Of 10 crystals that contain arsenic, I want the one whose effective hole mass is 0.09 mₑ, within 0.01 mₑ. Calculations with r2SCAN+rVV10 in VASP 6.6.1 are done for one candidate at a time.

The band gap of each candidate is known from earlier calculations and is listed below.

\begin{tabular}{lrr}
\hline
candidate & structure & band gap (eV) \\
\hline
GaInAsP & P-4m2 & 0.896 \\
AlGa2B3As3N3 & P-62m & 0.788 \\
LiCdAs & half-Heusler & 0.429 \\
Mg2SiGeAs4 & I-4 & 1.419 \\
Al3Sb2As & P3m1 & 0.815 \\
AlIn2SbAs2 & Imm2 & 0.429 \\
Al2SbAs & P3m1 & 0.748 \\
Al2SbAs & R3m & 0.887 \\
B6AsN5 & R32 & 1.895 \\
As3N5 & Imm2 & 1.623 \\
\hline
\end{tabular}

For crystals that contain arsenic, earlier results suggest that a larger band gap mostly goes with a larger effective hole mass, and the choice of candidates follows this.

1. The first candidate is AlGa2B3As3N3, and its effective hole mass comes out as 0.21 mₑ.
2. That is too high, so the next candidate should have a smaller band gap: Al2SbAs (P3m1), with 0.748 eV. It gives 0.26 mₑ.
3. Against the tendency, Al2SbAs (P3m1) moved the value away from the target. Band gap is clearly not all that counts. I continue. Since the value is too high, a smaller band gap is needed. LiCdAs has 0.429 eV and gives 0.09 mₑ.

So this is the crystal that fits the target of 0.09 mₑ. The search ends after three runs.